# Finding a match for a given density in crystals that contain cobalt

Search among 15 crystals that contain cobalt for a density of 5.845 g/cm³, tolerance 0.200 g/cm³. Method: SevenNet-l3i5 in SevenNet, one candidate per run.

For every candidate, the mean atomic mass is known in advance. It is given below.

```
candidate       structure  mean atomic mass (u)
Fe6CoPt            P4/mmm                  73.6
Co6Cu                Cmcm                  59.6
MnCoS        half-Heusler                  48.6
Ti2Co              I4/mmm                  51.6
Fe2Co2Ni              R3m                  57.6
Nb2AlCo7Mo3           R3m                  70.2
Mn3Co2Pt5            P2/m                 125.8
Co3Ni                Imm2                  58.9
NbAlCo2            P4/mmm                  59.4
FeCoAuPd             Pmmm                 104.5
CoPd2RuGe2          P-6m2                  86.4
CoNiGe4              R-3m                  68.0
CoNi3Cu2Sn6         P-3m1                  89.5
TaNb2Co7Mo3           R3m                  82.1
FeCoNi6              R-3m                  58.4
```

Earlier results on crystals that contain cobalt are used here. In that group, the density is mostly higher where the mean atomic mass is higher.

We start with Co6Cu. Result: 8.617 g/cm³. Too high, so we look for a lower mean atomic mass. MnCoS has 48.6 u. It gives 6.032 g/cm³. This is the crystal in question, and the search is done.